**Data on Zn2GaNi (P4/mmm): biaxial strain in the (001) plane and the resulting mean nearest-neighbour distance**

The question is which biaxial strain in the (001) plane gives Zn2GaNi (P4/mmm) a mean nearest-neighbour distance of 2.5896 Å, within 0.0004 Å. It is answered by calculations with PBE, carried out in VASP. Calculations are available only at the following settings: 0, +0.5, +1 and +1.5 %.

The search begins at 0 %, which gives 2.5815 Å. As the result to date is too low, and because stretching a crystal usually moves its atoms apart, the search moves to +0.5 %. This gives 2.5851 Å. Drawing a straight line through the last two results gives about +1.12 % for the target. The run is made at +1 %, the nearest available setting, and yields 2.5875 Å. A straight line through the last two runs reaches the target at about +1.44 %. The nearest available setting is +1.5 %, which gives 2.5895 Å. As this falls within the tolerance, the search is complete.